Setting the band gap of N (Pa-3) by variation of pressure

The aim was to find the pressure at which the band gap of N (Pa-3) reached 7.1 eV, within 0.1 eV. This was determined by calculations with TM in VASP. Before these calculations, the structures were relaxed with HSE06+D3. No settings other than 0, 2, 4 and 8 GPa could be used for the runs.

The first run, at 0 GPa, gave 7.5 eV. Because the opening run sat at an extreme of the range and its result exceeded the target, the search continued from the one side left open. Setting 4 GPa was tried next and yielded 6.8 eV.

A linear estimate from the last two runs placed the target near 2.3 GPa. The run was made at the closest available setting, 2 GPa, and gave 7.1 eV. This value satisfied the tolerance set for the target, and the search finished after three runs in total.